The aim was to find the share of Zn replaced by Hg for which ZnS (zinc blende) has a volume per atom of 24.9 Å³, to a tolerance of 0.3 Å³. Calculations were carried out with PBE in GPAW 26.7.0. Runs are available at 0, 25, 50, 75 and 100 % and at no other settings.

The first run was performed at 25 % and gave 21.7 Å³. The value is too low, and one point alone does not indicate the direction of the trend. A second run at 0 % gave 20.1 Å³. From a linear estimate through the last two runs, the target should be reached at roughly 75 %. At 75 %, the closest accessible setting, the value was 25.1 Å³. With this value inside the tolerance, the search was concluded.